## Biaxial strain in the (0001) plane as a control on the density of In2TeC (R3m)

This exercise finds the biaxial strain in the (0001) plane giving In2TeC (R3m) a density of 6.08 g/cm³, within 0.01 g/cm³. All runs are PET-MAD-S 1.6 calculations in UPET 0.3.1. The choice of settings is limited to 0, +0.5, +1 and +1.5 %.

The first run, at 0 %, gives 6.17 g/cm³. It is known that stretching a crystal usually lowers its density. The value so far is too high, so the next run uses +1 %, with a result of 6.09 g/cm³. The deviation from the target of 6.08 g/cm³ is within the tolerance, so no further runs are needed.